This search looks for the biaxial strain in the (0001) plane that brings the volume per atom of Y2Sc3N5 (R-3m) to 12.042 Å³, to within 0.010 Å³, using LDA in VASP 6.6.1. Because runs can only be performed at -0.5, 0, +0.5 and +1 %, the question comes down to choosing among these settings.

To begin with, a run at 0 % gives 12.127 Å³.

It is known that stretching a crystal usually gives it more volume. Since the value found so far is too high, the search shifts accordingly to -0.5 %, where the result is 12.039 Å³. This result is close enough to the target of 12.042 Å³, and the search stops.